I want to find which of 15 barium-doped crystals has a change in volume per atom of 6.0 %, within 0.3 %. I calculate the change in volume per atom for one candidate at a time with MACE-MPA-0 in MACE 0.3.16. I collected the distance to the site's neighbours of the candidates from earlier calculations:

```
candidate  crystal structure                                                              defect  mean distance to neighbours (Å)
Sr2HfO4                 Pbam                                          Ba-doped, cell of 28 atoms                             2.70
LaTaO4                Cmc2_1                                          Ba-doped, cell of 24 atoms                             2.83
La2BiO2               I4/mmm                                          Ba-doped, cell of 25 atoms                             2.60
LiTaO3                   R3c                                          Ba-doped, cell of 40 atoms                             2.51
ThSbTe                P4/nmm                                          Ba-doped, cell of 24 atoms                             3.44
SrTiO3                I4/mcm                                          Ba-doped, cell of 40 atoms                             2.39
KZnP                P6_3/mmc  Ba-doped, −1% biaxial strain in the (0001) plane, cell of 24 atoms                             3.47
RbH                rock salt                                          Ba-doped, cell of 54 atoms                             2.73
La4Y2O9                 P3m1                                          Ba-doped, cell of 45 atoms                             2.58
KNbO3                   P4mm                                          Ba-doped, cell of 40 atoms                             2.88
La2O3                  P-3m1                                          Ba-doped, cell of 30 atoms                             2.76
Sr4As2O               I4/mmm                                          Ba-doped, cell of 35 atoms                             3.15
KLiTe                 P4/nmm                                          Ba-doped, cell of 24 atoms                             3.54
Sr3CaSe4               Pm-3m                                          Ba-doped, cell of 32 atoms                             3.20
Rb3CuO2               P2_1/c                                          Ba-doped, cell of 24 atoms                             2.63
```

Among barium-doped crystals, a larger distance to the site's neighbours has mostly gone with a smaller change in volume per atom in earlier results, so I let that guide the choice. First run: Ba-doped Sr2HfO4, with a change in volume per atom of 1.9 %. That falls short, so I went to a smaller distance to the site's neighbours with Ba-doped SrTiO3 (2.39 Å): 7.8 %. Linear estimate: distance to the site's neighbours about 2.48 Å. Nearest remaining: Ba-doped LiTaO3, 2.51 Å. Result: 6.1 %. Close enough to 6.0 %. This is the one.